The aim is to find which of 14 crystals of space group P1 has a formation energy of -0.90 eV/atom, within 0.07 eV/atom. The formation energy is calculated for one candidate at a time, with PBE in VASP 6.6.1. The mean atomic mass of each candidate is already known and listed below.

| candidate | mean atomic mass (u) |
|---|---|
| Li2In2SiGe3O12 | 34 |
| Sn4S3O5 | 54 |
| HfSi2SnO8 | 40 |
| GaIn5As4N2 | 81 |
| Cs2Ga2TeS3 | 79 |
| ZrTiSi2N4O2 | 28 |
| LiAuS2 | 67 |
| Na8TeSeO10 | 28 |
| InAgTeS | 96 |
| Zn4Si2GeSnN8 | 39 |
| LiCuAgTeS3I | 66 |
| Al3GaIn2N6 | 39 |
| GaInAs2 | 84 |
| KNa7B4O10 | 18 |

Within crystals of space group P1, earlier results show a trend. Those whose mean atomic mass is higher mostly have a formation energy that is higher. This trend guides which candidate is taken next.

The first candidate is GaIn5As4N2. Its formation energy comes out as -0.08 eV/atom. Since the result lies above the target, a crystal with a lower mean atomic mass is taken next: Sn4S3O5, at 54 u, which gives -0.92 eV/atom. The target was -0.90 eV/atom, and this result lies within the tolerance. This crystal is therefore the one that was sought.